### A search among crystals of four elements for a chosen mean nearest-neighbour distance

Goal: a mean nearest-neighbour distance of 2.19 Å, to within 0.01 Å. The candidates are 9 crystals of four elements. MACE-MPA-0 calculations in MACE 0.3.16 are run for one at a time. Each candidate comes with a known mean atomic mass:

| candidate | structure | mean atomic mass (u) |
|---|---|---|
| Co3Ni3As4P2 | Cm | 59.5 |
| Ba2YTaO6 | Fm-3m | 64.1 |
| FeMoBiP | P3m1 | 97.9 |
| Sr4CuAgO8 | C2/m | 46.4 |
| Ba3Ta2PbO9 | P6_3/mmc | 75.0 |
| BaCaTi2O6 | I-42m | 36.9 |
| InCuAu2Sn4 | P2/m | 130.9 |
| Sr2RuSnO6 | Fm-3m | 49.1 |
| ZrSi6Ge3C4 | R3m | 37.5 |

We can use a trend here. Earlier results for crystals of four elements show that the mean nearest-neighbour distance is mostly larger where the mean atomic mass is higher. This points to the next candidate.

First up: FeMoBiP, with a mean nearest-neighbour distance of 2.46 Å. Too high. We move to a lower mean atomic mass and pick Co3Ni3As4P2 (59.5 u). The result is 2.26 Å. A straight line through the last two results puts the target at a mean atomic mass of about 46.1 u. Of those left, Sr4CuAgO8 comes nearest, at 46.4 u. It gives 2.12 Å. Draw a straight line through the last two results. It reaches the target near a mean atomic mass of 53.0 u. The closest remaining candidate is Sr2RuSnO6 (49.1 u), which gives 2.18 Å. It meets the tolerance. This crystal is the answer, found after four runs.